# Searching crystals of space group P6_3mc for a given density of states near the Fermi level

Out of 9 crystals of space group P6_3mc, which one has a density of states near the Fermi level of 0.657 states/eV per atom, within 0.020 states/eV per atom? We calculate density of states near the Fermi level one candidate at a time with r2SCAN in VASP. From earlier calculations we already know the volume per atom for every candidate. The table lists them.

```
candidate  volume per atom (Å³)
RuMoCN                    10.36
LuPdGe                    18.95
AgSnN                     16.44
TiRuCN                    10.66
LiYGe                     19.99
VRuCN                      9.57
Ge3Sn                     25.83
TaSiC2                    12.31
LuCuSn                    20.49
```

Here's a helpful pattern: among crystals of space group P6_3mc, the volume per atom and the density of states near the Fermi level tend to move in opposite directions. A larger volume per atom mostly means a lower density of states near the Fermi level.

1. We start with LuCuSn, and its density of states near the Fermi level comes out at 0.129 states/eV per atom.
2. This is too low. A crystal with a smaller volume per atom is next. This is VRuCN, with a volume per atom of 9.57 Å³. It gives 0.645 states/eV per atom.

That matches the target of 0.657 states/eV per atom within the tolerance, so this crystal is the one we wanted.